## Screening crystals that contain copper for a set bulk modulus

Here we ask which of 11 crystals that contain copper comes within 6.00 GPa of a bulk modulus of 82.56 GPa. Calculations with PET-OMAD-S in UPET 0.3.1 are run for one candidate after another. The table below gives the volume per atom for each candidate, taken from earlier calculations.

| candidate | structure | volume per atom (Å³) |
|---|---|---|
| SrCaCu4Si4 | Cmmm | 16.3 |
| GaCu6Sn | Pmm2 | 12.9 |
| Ba2Cu2SbP | P-6m2 | 25.4 |
| CuPt | P4/mmm | 13.2 |
| Mg4Cu4Sn3Sb | P-43m | 19.4 |
| CaCu2SiTe4 | I-42m | 28.7 |
| Cu6SbAsS8 | Pm | 18.3 |
| TlCuTe2 | I-42d | 30.8 |
| Ti3Ta3Cu2Ru4 | P-3m1 | 14.7 |
| SrMgCuSb2 | P3m1 | 26.7 |
| Cu2Sb | P4/nmm | 15.8 |

For crystals that contain copper, earlier results point to an opposite trend: a larger volume per atom mostly means a lower bulk modulus. That trend guides our choice.

Starting with Cu2Sb, we find a bulk modulus of 98.27 GPa. The value lies above the target, so we turn to Cu6SbAsS8, whose volume per atom of 18.3 Å³ is larger. It comes out at 79.30 GPa. This is the crystal that meets the target, found after two runs.